We're looking through 11 films with (11-20) faces for an ionisation energy of 5.70 eV, with a tolerance of 0.08 eV. The ionisation energy of each candidate is calculated with PBE0@PBE in GPAW as we go. One thing to keep in mind is that the structures were relaxed beforehand with a different method, r2SCAN.

We can write down the band gap for each candidate, since earlier calculations already give it:

| candidate | crystal structure | film | band gap (eV) |
|---|---|---|---|
| RbBrO3(11-20) | R3m | 6.1 Å | 6.8 |
| CaGaGeH(11-20) | P3m1 | 8.3 Å | 1.7 |
| MgBeSe2(11-20) | P3m1 | 11.6 Å | 4.6 |
| KBiS2(11-20) | R-3m | 10.2 Å | 2.5 |
| Al2SbAs(11-20) | R3m | 10.5 Å | 1.8 |
| Al2InP3(11-20) | P3m1 | 8.0 Å | 2.8 |
| NaInSe2(11-20) | R-3m | 4.0 Å | 3.7 |
| K4HgP2(11-20) | R-3m | 8.4 Å | 1.6 |
| Cd2TeSe(11-20) | P3m1 | 8.9 Å | 2.9 |
| Al4SbAs2P(11-20) | P3m1 | 8.2 Å | 2.6 |
| ZnCdTe2(11-20) | P3m1 | 13.3 Å | 2.9 |

Going by earlier results for films with (11-20) faces, those whose band gap is larger mostly have an ionisation energy that is higher. That steers the next pick. The search opens with MgBeSe2(11-20), with an ionisation energy of 6.75 eV. The result exceeds the target, and the search turns to a smaller band gap. The choice is Cd2TeSe(11-20), at 2.9 eV, which yields 6.44 eV. That is too high, so a crystal with a smaller band gap comes next: Al2SbAs(11-20), with a band gap of 1.8 eV. It gives 5.67 eV. This is the crystal that meets 5.70 eV, and we stop.